The formation energy of 12 crystals of space group P4/mmm is calculated one candidate at a time, with PBE in VASP, until one reaches −0.445 eV/atom within 0.070 eV/atom.

Known mean atomic mass of the candidates:

| candidate | mean atomic mass (u) |
|---|---|
| Cs2PdCl4 | 73.4 |
| CaCuO2 | 33.9 |
| TiAl4Ni15 | 51.8 |
| Mg2CdAsCl3 | 48.9 |
| K2SrSnCl6 | 49.7 |
| Fe2CoNi8Pd | 62.2 |
| MnFeCo2 | 57.2 |
| ZnInPt6 | 168.8 |
| CsCaMn4As4 | 69.2 |
| HgSnTeSe | 131.5 |
| ScTiN2 | 30.2 |
| Co2Si5 | 36.9 |

Earlier results for crystals of space group P4/mmm show that a higher mean atomic mass mostly goes with a higher formation energy. This guides the choice of candidates.

For ScTiN2, the first candidate, the formation energy is −1.807 eV/atom. The value falls short of the target, so the next candidate has a higher mean atomic mass. HgSnTeSe, at 131.5 u, gives −0.202 eV/atom. The value lies above the target, so CsCaMn4As4 is chosen for its lower mean atomic mass, 69.2 u. It yields −0.475 eV/atom. The result is within the tolerance. This crystal is the one sought, found after three runs.